Which of 11 crystals of space group Cmmm has a density of 7.0 g/cm³, within 0.3 g/cm³? Candidates are calculated one after another with LDA, run in VASP 6.6.1.

Known in advance for all candidates is the mean atomic mass, given in the following table.

```
candidate  mean atomic mass (u)
Sb4TeSO4                  71.07
Ta2CuRu                  131.63
V2WMoO8                   42.47
TiRe                     117.04
ZrTa                     136.09
Ta2NbRuO8                 56.99
AuBiH4                    68.33
FeRu                      78.46
CuRh                      83.23
Nb2S5                     49.44
ZrHfO4                    55.62
```

Previous results for crystals of space group Cmmm indicate that a higher mean atomic mass mostly comes with a higher density. Candidates were chosen with this in mind.

The first candidate is CuRh, with a density of 11.0 g/cm³. To bring the result down, V2WMoO8 is calculated next, with a lower mean atomic mass of 42.47 u. It gives 7.0 g/cm³. With this, a crystal matching the target of 7.0 g/cm³ is identified. The search ends here.